Crystals with the rock-salt structure: looking for a chosen band gap

Which of 9 crystals with the rock-salt structure has a band gap of 5.0 eV, within 0.1 eV? We calculate the band gap one candidate at a time with B3LYP in Quantum ESPRESSO 7.5. For the structures, we relied on a prior relaxation with PBEsol. The table below lists the mean atomic mass of each candidate, which is already known.

| candidate | mean atomic mass (u) |
|---|---|
| AgCl | 71.66 |
| BaO | 76.66 |
| CaS | 36.07 |
| RbH | 43.24 |
| NaH | 12.00 |
| KH | 20.05 |
| SrO | 51.81 |
| LiH | 3.97 |
| CaO | 28.04 |

Earlier results for crystals with the rock-salt structure show that those with a higher mean atomic mass mostly have a smaller band gap, which helps choose where to look next. To start, we calculate AgCl and get 2.7 eV. Too low a value calls for a lower mean atomic mass. The candidate NaH, with 12.00 u, is calculated next and gives 5.5 eV. Drawing a straight line through the last two points, the target should sit at a mean atomic mass near 22.65 u. The closest remaining candidate is KH at 20.05 u, which gives 5.0 eV. That fits the target of 5.0 eV, so this crystal is the answer.